Finding the pressure at which Sr2AlBiO6 (Fm-3m) reaches a target band gap

The band gap of Sr2AlBiO6 (Fm-3m) is to reach 0.96 eV, within 0.02 eV, by a suitable choice of pressure. Calculations with rev-vdW-DF2 in CP2K find it. Structures: relaxed with r2SCAN before the calculations reported here. The search is restricted to 0, 3, 6 and 9 GPa, since no other settings can be run.

Start at 0 GPa: the result is 0.47 eV. Since the first run sat at the end of the range and came out too low, the search can move in one direction only. Step: 6 GPa, giving 0.81 eV. By a straight line through the last two runs, the target lies at about 8.6 GPa. Running 9 GPa, the closest available, yields 0.96 eV. Close enough to 0.96 eV, within the tolerance. Done.

The following table summarizes every run described above, in order.

<table>
<tr><th>pressure (GPa)</th><th>band gap (eV)</th></tr>
<tr><td>0</td><td>0.47</td></tr>
<tr><td>6</td><td>0.81</td></tr>
<tr><td>9</td><td>0.96</td></tr>
</table>